## Screening of crystals of space group Pm for a specified minimum direct gap

Among 13 crystals of space group Pm, a crystal with a minimum direct gap of 2.12 eV, within 0.09 eV, was sought by calculating the minimum direct gap of one candidate after another with LDA in VASP. All calculations start from geometries that had been relaxed with PBEsol.

The table below gives the known mean atomic mass of every candidate.

\begin{tabular}{lr}
\hline
candidate & mean atomic mass (u) \\
\hline
TiSi2Ge3N8 & 31.00 \\
ZrTi2Pb3O9 & 63.50 \\
AlGa3SbAs3 & 72.83 \\
Mg2Cd3Hg3O8 & 69.73 \\
Zr3HfO8 & 48.35 \\
ZrSi2Ge3N8 & 34.10 \\
Ge3Sn3N8 & 49.01 \\
HfSi2Ge3N8 & 40.33 \\
Cd4Te3Se & 113.93 \\
Al3InAs3P & 56.44 \\
Mg2Sn2SeS3 & 57.65 \\
Mg2Zn3Cd3O8 & 44.37 \\
HfSiGe2O8 & 39.99 \\
\hline
\end{tabular}

Earlier results for crystals of space group Pm show that those with a higher mean atomic mass mostly have a smaller minimum direct gap, and this trend guided the choice. The search begins with Zr3HfO8, which gives 4.33 eV. As the value is above the target, AlGa3SbAs3 is chosen next for its higher mean atomic mass of 72.83 u, and it gives 0.21 eV. A straight line through the last two results puts the target at a mean atomic mass of about 61.48 u. Of the remaining candidates, ZrTi2Pb3O9 comes closest with 63.50 u, and it gives 2.16 eV. Its result meets the target of 2.12 eV within the tolerance, which identifies it as the crystal sought.